Finding the strain along [110] under uniaxial stress at which CaF2 (fluorite) reaches a target uniaxial stress

Using UPET with PET-OMAD-S, runs at several settings were made to find the strain along [110] under uniaxial stress at which the uniaxial stress of CaF2 (fluorite) is 0.851 GPa, within 0.200 GPa. Only the settings -1.5, -0.75, +0.75 and +1.5 % were available for the runs.

A first run was made at -1.5 % and gave -1.516 GPa. Physics gives a clear hint here: more stretching needs more tensile stress. With the value too low, the next setting to try was +0.75 %, and it produced 0.772 GPa. That is within the tolerance, so this run concluded the search.